At which strain along [0001] under uniaxial stress does the band gap of MgSiO3 (R3c) come to 4.5 eV, within 0.1 eV? We determine this with PBE in VASP 6.6.1. Calculations are possible at -3, -1.5, 0, +1.5 and +3 % and at no intermediate or further settings.

At 0 %, the first run yields 5.0 eV. This lies above the target, and a single run does not show which way to go, so we make a second run at −1.5 %, which gives 5.2 eV. From a linear estimate through the last two runs, the target lies at about +3.7 %. The closest setting we can use is +3 %, which gives 4.6 eV. This is close enough to the target of 4.5 eV, which ends the search after three runs.

For reference, the table below collects every run from the preceding paragraphs in chronological order.

```
strain (%)  band gap (eV)
0                     5.0
−1.5                  5.2
3                     4.6
```